Here the target is a mean nearest-neighbour distance of 2.441 Å for In6As5N (P31m), within 0.002 Å, and the quantity we vary is the biaxial strain in the (0001) plane. Calculations are done with PET-OMat-S+D3(BJ) in UPET. Keep in mind that calculations are available only at -2.4, -1.2, 0, +1.2 and +2.4 %, so the answer has to be one of these settings.

Starting at 0 %, we find 2.446 Å.

So far the result is too high. Recall that stretching a crystal usually moves its atoms apart. Following that, we try −2.4 % next and obtain 2.423 Å.

Since −2.4 % and 0 % bracket the target, the next run is at −1.2 %, in between. We obtain 2.434 Å.

There is no setting that works. The target of 2.441 Å falls between the results of the neighbouring settings −1.2 % and 0 %, and neither result is close enough. We take 0 %, the closer of the two, which gives 2.446 Å. Connecting the two results with a straight line, the target is reached at about −0.5 %.